Which of 14 crystals of space group P3m1 that contain arsenic has a lattice thermal conductivity at 300 K of 33.4 W/(m K), within 2.0 W/(m K)? We calculate the lattice thermal conductivity at 300 K with PBEsol in VASP, one candidate at a time.

The table below lists the Debye temperature of every candidate, taken from earlier calculations.

```
candidate    elastic Debye temperature (K)
Ga3SbAsP                               311
GaB2As3                                480
Al3Ga3Sb5As                            273
Ga3AsP2                                395
Al3AsP2                                469
B3SbAsP                                643
Al3SbAsP                               368
Al3As2P                                420
Al6SbAs3P2                             386
Al4AsP3                                475
In3SbAsP                               227
GaAlAs2                                349
In6SbAs3P2                             236
Al2SbAs                                316
```

Earlier results for crystals of space group P3m1 that contain arsenic show that those with a higher Debye temperature mostly have a higher lattice thermal conductivity at 300 K, and this guides the choice of the next candidate.

The first candidate, Al2SbAs, gives 28.6 W/(m K). A higher Debye temperature should raise the value, so we try GaAlAs2 (349 K) and find 32.3 W/(m K). So the search ends here, with the crystal it looks for.